## Finding the strain along [001] under uniaxial stress that gives Si3GeO8 (Pmmm) the volume per atom we want

The question here is simple: which strain along [001] under uniaxial stress gives Si3GeO8 (Pmmm) a volume per atom of 8.500 Å³, to within 0.005 Å³? We answer it step by step with PBE calculations in SIESTA. You cannot pick any setting you like, though. A run can be carried out at -1.5, -1, -0.5 and 0 % only.

We begin at 0 %, which gives 8.572 Å³. At the moment the value is too high. It helps to recall that stretching a crystal usually gives it more volume. Following this, we choose -1 %, and the result is 8.500 Å³. The result is close enough to the target value of 8.500 Å³, so no further runs are needed.